Calculations with PBE in the unnamed plane-wave code are used to find the strain along [110] under uniaxial stress at which SrNbO3 (cubic perovskite) attains a minimum optical phonon frequency of 77.44 cm⁻¹, to within 0.40 cm⁻¹. Runs can be carried out at -1.5, -1, -0.5 and 0 %, and at no other setting.

Starting at 0 %, the calculation returns 85.63 cm⁻¹.

The value from the first run, made at the end of the available range, is too high. The search accordingly moves to the settings that remain on one side, beginning with −0.5 %, which gives 83.01 cm⁻¹.

A straight line through the last two runs reaches the target at about −1.56 %. The nearest available setting is −1.5 %, which gives 77.56 cm⁻¹.

This satisfies the tolerance, which concludes the search.